## Finding a target maximum zone-centre phonon frequency without LO shift among crystals of space group I4mm

The task is to find, among 9 crystals of space group I4mm, one with a maximum zone-centre phonon frequency without LO shift of 586.8 cm⁻¹, to within 20.0 cm⁻¹. Each candidate is calculated separately with r2SCAN in VASP 6.6.1.

The table below lists the volume per atom of each candidate, taken from earlier calculations.

| candidate | volume per atom (Å³) |
|---|---|
| In4BiSb3 | 30.463 |
| SrLaAlO4 | 12.669 |
| BaLaAlO4 | 13.560 |
| CaLaAlO4 | 12.074 |
| LaAlPbO4 | 12.935 |
| Ca4BiAs | 30.325 |
| LaIrSi3 | 18.151 |
| YScInN3 | 13.021 |
| ZrTi3Ge2 | 17.224 |

For crystals of space group I4mm, previous results suggest a simple guide: where the volume per atom is larger, the maximum zone-centre phonon frequency without LO shift is mostly lower. The candidates are picked with this in mind. For LaAlPbO4, the first candidate, the calculated maximum zone-centre phonon frequency without LO shift is 637.8 cm⁻¹. The value is too high. A larger volume per atom should help, so BaLaAlO4 (13.560 Å³) is next. Its result is 590.7 cm⁻¹. This crystal is the one that was looked for, so the search ends here.